## Finding the biaxial strain in its plane at which P (single layer) attains a chosen electron affinity

I sought the biaxial strain in its plane at which the electron affinity of P (single layer) reaches 3.91 eV within 0.01 eV, using revPBE calculations in GPAW 26.7.0. Calculations can be carried out only at the following settings: -1.6, -0.8, 0, +0.8 and +1.6 %.

The first run, at 0 %, gave 4.02 eV. With the result above the target and no direction yet known, I tried +0.8 % next, which gave 3.96 eV. A linear estimate from the last two runs places the target near +1.47 %. I therefore ran at +1.6 %, the closest setting available, and obtained 3.91 eV. This lies within the tolerance around the target of 3.91 eV, so I ended the search after three runs.